The question is at which share of Si replaced by Ga the lattice parameter b of TiSi2 (Fddd) reaches 8.268 Å, within 0.004 Å. Calculations with PBE in VASP answer it. Calculations are available only at 0, 4.17, 6.25 and 25 %.

The first setting tried is 4.17 %. The calculation gives 8.277 Å.

The result is above the target. A single run gives no direction. So a second run follows at 6.25 %, and it gives 8.292 Å.

The last step went the wrong way. The next run is at 0 %, on the other side. It gives 8.268 Å.

This is within the tolerance of the target. The search stops here.